To find a crystal with a density of 6.5 g/cm³ (within 0.2 g/cm³) among 12 crystals that contain calcium, I ran PBE calculations in VASP 6.6.1, one candidate after another. The table below lists each candidate together with its mean atomic mass, known beforehand.

```
candidate	mean atomic mass (u)
CaF (wurtzite)	30
CaF (rock salt)	30
CaMn3 (Cu3Au type)	51
CaPtH2 (P6/mmm)	59
Ca5O (P6/mmm)	36
CaCl (wurtzite)	38
CaV2 (fluorite)	47
CaLi (CsCl type)	24
CaNb3 (Cu3Au type)	80
Ca2Zr2N (I4/mmm)	55
CaYI4 (P4/mmm)	106
Ca4B3 (P1)	28
```

Within crystals that contain calcium, earlier results point to a higher density for those with a higher mean atomic mass in most cases, so I used that as a guide.

The search began with Ca4B3, giving 2.0 g/cm³. Since the result is below the target, I picked CaNb3, whose mean atomic mass is higher, at 80 u. It came out at 6.4 g/cm³. This crystal fits the target, so no further candidates needed checking.